You want to know what pressure brings the volume per atom of In6GeS (P-6m2) to 29.791 Å³, give or take 0.090 Å³. I find out with MACE-MPA-0 in MACE. Keep in mind that the setup allows 0, 0.5, 1, 1.5 and 2 GPa and nothing else.

The first result, at 2 GPa, is 29.152 Å³. The value so far is too low. Since pressure lowers the volume per atom, I move to 1 GPa, which gives 29.992 Å³. The target lies between the results at 1 GPa and 2 GPa, so I try 1.5 GPa, which lies between them. It gives 29.555 Å³. Although 29.791 Å³ falls between the results for the neighbouring settings 1 GPa and 1.5 GPa, neither of them comes within the tolerance, so the search ends without a match. Of the two, 1 GPa comes closest with 29.992 Å³, and interpolating linearly between them puts the target near 1.23 GPa.